Calculations with PBEsol in VASP were used to determine at which share of P replaced by As the volume per atom of GaPO4 (P3_121) comes to 13.8 Å³, within 0.1 Å³. Runs are available at 0, 33.3, 66.7 and 100 % and at no other settings, which means the setting in question can only be one of these.

The first run, at 33.3 %, gives 13.3 Å³.

The result falls short of the target, and a second point is needed to tell which way to move. At 100 %, the value is 13.8 Å³. That is close enough to 13.8 Å³ to fall within the tolerance, and no further runs were needed.